GaInN2 (P4/mmm): finding the pressure that gives a chosen mean nearest-neighbour distance

At which pressure does the mean nearest-neighbour distance of GaInN2 (P4/mmm) come to 2.234 Å, within 0.003 Å? I answered this with TPSS calculations in VASP. The available settings are 0, 5, 10 and 20 GPa. No runs are possible between or beyond these values.

The search began at 0 GPa, with a result of 2.252 Å. At this point the result was too high. It is known that pressure usually brings the atoms closer together, and that told me which side to search on. The next setting was 5 GPa, with a result of 2.233 Å.

Since this lies within the tolerance, no further runs were needed. The search took two runs in total. By interpolating between the runs, I place the exact target of 2.234 Å at about 4.74 GPa.